Which of 14 crystals of space group C2/m that contain gallium has a density of 8.765 g/cm³, within 0.200 g/cm³? We calculate the density for one candidate at a time, using PET-MAD-S 1.6 in UPET. The mean atomic mass of each candidate is already known. It is listed below.

| candidate | mean atomic mass (u) |
|---|---|
| Ga4Ru3 | 83.16 |
| NbGaO4 | 37.77 |
| Ga3InN4 | 47.50 |
| ScAl3Ga2N6 | 29.12 |
| Na6ZnGa2 | 38.09 |
| HfNbGa6 | 86.22 |
| Sc2AlGa3In2N8 | 41.73 |
| ScTi4TaGa8 | 69.65 |
| GaAlN2 | 31.18 |
| AlGaS3 | 38.58 |
| SrLaGa8 | 78.43 |
| Ga2In3N5 | 55.39 |
| GaAuS2 | 82.70 |
| Y2ScAlGa4N8 | 40.04 |

Among crystals of space group C2/m that contain gallium, a higher mean atomic mass mostly goes with a higher density. This is known from earlier results. It guided my choice.

1. Our first candidate is Y2ScAlGa4N8, with a calculated density of 6.038 g/cm³.
2. The value is too low, so the next crystal needs a higher mean atomic mass. We try ScTi4TaGa8 (69.65 u) and get 7.099 g/cm³.
3. That value is too low. We move to a higher mean atomic mass and take HfNbGa6, whose mean atomic mass is 86.22 u. The result is 8.832 g/cm³.

This is within the tolerance of the target. So this is the crystal we were looking for.